# Which of the crystals that contain cobalt has the density we need

Which of these 9 crystals that contain cobalt has a density of 11.26 g/cm³, to within 0.20 g/cm³? We work through them one at a time with PBEsol in VASP 6.6.1.

The table below lists the mean atomic mass of each candidate, which is already known.

```
candidate,mean atomic mass (u)
Fe2CoNiB4 (Pmm2),34
Co3Cu4Pt (P3m1),78
CoNi (P2/m),59
MgCo (WC type),42
Co2Pt3Si10 (I4/mmm),66
Al7CoNi4Pt2 (Pm),62
Mn3Co2Ni (Cmmm),57
Co6W (I4/mmm),77
ZrCoMoSi2 (I-4m2),60
```

Earlier results tell us that for crystals that contain cobalt, the density is mostly higher when the mean atomic mass is higher. That guides the choice here.

The first candidate is MgCo. Its density comes out as 4.98 g/cm³. To bring the value up we choose a higher mean atomic mass: Co3Cu4Pt has 78 u and gives 11.12 g/cm³. This is close enough to the target of 11.26 g/cm³, and the search ends with this crystal after two runs.